At what share of Gd replaced by La does the lattice parameter a of GdPtBi (half-Heusler) come to 6.8145 Å, give or take 0.0090 Å? This search answers the question with SevenNet-0+D3(BJ) calculations run in SevenNet. Runs are available at 0, 25, 50, 75 and 100 % and at no other settings.

Starting at 100 %, we get a result of 6.8815 Å. With the first run at a limit of the range and its value too high, the remaining choices all lie on one side. The run at 50 % yields 6.7900 Å. Fitting a straight line through the last two runs, we expect the target near 63 %. The closest setting available is 75 %, and there the result is 6.8357 Å. We therefore have to stop without a setting that meets the target. The results for 50 % and 75 % bracket the target of 6.8145 Å, but both miss the tolerance. 75 % comes closest, giving 6.8357 Å. A straight line between the two results crosses the target at about 63 %.